Which pressure gives ScAlIn4N6 (P3m1) a minimum direct gap of 0.907 eV? The tolerance is 0.010 eV. Runs with LDA in Quantum ESPRESSO 7.5 settle this. The structures used here come from an earlier relaxation with PBEsol. Only the settings 0, 5, 10, 15 and 20 GPa are available for runs.

At 0 GPa the result is 0.698 eV. The first setting tried was the outermost one available. The value it produced was too low. Only one direction is left open. The next run uses 10 GPa and returns 0.851 eV. A straight line through the last two runs reaches the target at about 13.7 GPa. The nearest available setting is 15 GPa. It gives 0.902 eV. This lies within the tolerance, and the search ends.

The following table records each run described above, from first to last.

| pressure (GPa) | minimum direct gap (eV) |
|---|---|
| 0 | 0.698 |
| 10 | 0.851 |
| 15 | 0.902 |